Which of the 11 crystals of four elements has a quasiparticle mass enhancement of 1.369, to within 0.030? The quasiparticle mass enhancement is calculated for one candidate at a time with PBEsol+DMFT in w2dynamics 1.1.5 on the bands of Quantum ESPRESSO 7.5. Before these calculations, all structures had been relaxed with PBEsol. The calculations assume a paramagnet at 600 K.

Values of maximum lasting d-shell moment from earlier calculations are available for all candidates:

| candidate | max. lasting moment of a d shell (μB) |
|---|---|
| CoCu3Pt4O8 (R-3m) | 0.67 |
| ZrTiNbN3 (Imm2) | 0.11 |
| Zr2HfNbS8 (C222) | 0.30 |
| Zr2HfTiN2 (Amm2) | 0.07 |
| LaNiPO (P4/nmm) | 0.05 |
| InCo4Sn2Sb (I4/mmm) | 0.20 |
| ZrCrMoN3 (Imm2) | 0.58 |
| Zr3Al3Ag2Pd (P-62m) | 0.02 |
| TaAlCoIr (P4mm) | 0.17 |
| SrVNiAs2 (I-4m2) | 0.95 |
| Zn2CdCo6Si3 (Cmmm) | 0.16 |

The choice of candidate is guided by earlier results for crystals of four elements: in these, the maximum lasting d-shell moment and quasiparticle mass enhancement mostly rise together, so a larger maximum lasting d-shell moment points to a larger quasiparticle mass enhancement.

For the first candidate, LaNiPO, the result is 1.160.

The last result is short of the target, so the search moves to TaAlCoIr, which has a larger maximum lasting d-shell moment (0.17 μB). It returns 1.170.

The result lies below the target. We therefore move to a larger maximum lasting d-shell moment and try Zr2HfNbS8 (0.30 μB), which gives 1.116.

Against the rule of thumb, Zr2HfNbS8 takes the value further from the target. Clearly the maximum lasting d-shell moment is not all that matters, and the search goes on. Since the value is too low, ZrCrMoN3 is tried next because of its larger maximum lasting d-shell moment of 0.58 μB. Its result is 1.373.

As this falls within the tolerance, the search ends with this crystal after four runs.